### Matching a desired elastic constant C11 within a set of crystals with the rock-salt structure

Suppose we need a crystal with an elastic constant C11 of 152 GPa, within 9 GPa, from a set of 11 crystals with the rock-salt structure. Calculations with r2SCAN in VASP are done for one candidate after another.

The table below lists the mean nearest-neighbour distance of each candidate, taken from earlier calculations.

| candidate | mean nearest-neighbour distance (Å) |
|---|---|
| TaN | 2.2020 |
| PdSe | 2.6272 |
| RbCl | 3.3056 |
| InP | 2.7471 |
| PtS | 2.5097 |
| MgO | 2.0975 |
| YTe | 3.0823 |
| YSb | 3.1058 |
| CaO | 2.4032 |
| HgS | 2.7644 |
| GeC | 2.1734 |

Earlier results for crystals with the rock-salt structure show that those with a larger mean nearest-neighbour distance mostly have a lower elastic constant C11. This guides the choice of the next candidate.

For HgS, the first candidate, the result is 88 GPa.

The value lies below the target, so the next candidate should have a smaller mean nearest-neighbour distance. We choose PdSe (2.6272 Å) and obtain 231 GPa.

From a linear estimate based on the last two candidates, a mean nearest-neighbour distance of about 2.7030 Å should meet the target. The nearest remaining crystal is InP, with 2.7471 Å, and its result is 158 GPa.

This crystal is the one we were looking for, found after three runs.